## Searching films that contain aluminium for a target electron affinity

Which of 17 films that contain aluminium has an electron affinity of 4.54 eV, within 0.08 eV? Candidates are calculated one at a time with HSE06+D3(BJ) in VASP. Structures were relaxed beforehand with PBEsol. From earlier runs, the band gap of each candidate is as follows.

| candidate | crystal structure | film | band gap (eV) |
|---|---|---|---|
| Na3AlP2(001) | Ibam | 6.7 Å | 1.62 |
| AlSb(110) | zinc blende | 8.7 Å | 1.32 |
| Ga3AlAs4(11-20) | P3m1 | 8.0 Å | 2.07 |
| Al4C3(11-20) | R-3m | 8.3 Å | 1.68 |
| AlH3(010) | Pnnm | 3.7 Å | 4.41 |
| AlTlAsP(11-20) | P3m1 | 6.2 Å | 1.05 |
| AlGaSbP(11-20) | P3m1 | 4.1 Å | 2.26 |
| Al5Sb2P3(100) | I-4m2 | 4.1 Å | 1.93 |
| Al4GaSb5(100) | Imm2 | 8.7 Å | 1.27 |
| Al2PN(11-20) | R3m | 10.3 Å | 1.58 |
| AlN(10-10) | wurtzite | 10.8 Å | 3.85 |
| AlGa2InSb4(11-20) | P3m1 | 4.4 Å | 1.98 |
| Al2Ga3Sb5(100) | Imm2 | 8.7 Å | 1.21 |
| AlGaPN(11-20) | P3m1 | 3.5 Å | 3.55 |
| AlB2Sb2As(11-20) | P3m1 | 3.8 Å | 1.81 |
| AlGa3As2P2(11-20) | R3m | 9.8 Å | 1.47 |
| Al5As4P(100) | Imm2 | 6.0 Å | 0.86 |

Previous data on films that contain aluminium link a larger band gap to a smaller electron affinity in most cases, and that steers which candidate comes next.

1. First candidate: AlGa3As2P2(11-20), with an electron affinity of 4.19 eV.
2. Too low. Next is Al5As4P(100), which has a smaller band gap (0.86 eV), giving 4.99 eV.
3. The linear estimate from the last two results is a band gap of about 1.20 eV. Of the crystals left, Al2Ga3Sb5(100), at 1.21 eV, is nearest, and it gives 3.85 eV.
4. The two most recent results, joined by a straight line, point to a band gap of roughly 1.00 eV. AlTlAsP(11-20), with 1.05 eV, is the nearest remaining candidate, and its calculation gave 4.53 eV.

That matches the target within tolerance, and the search ends with this crystal.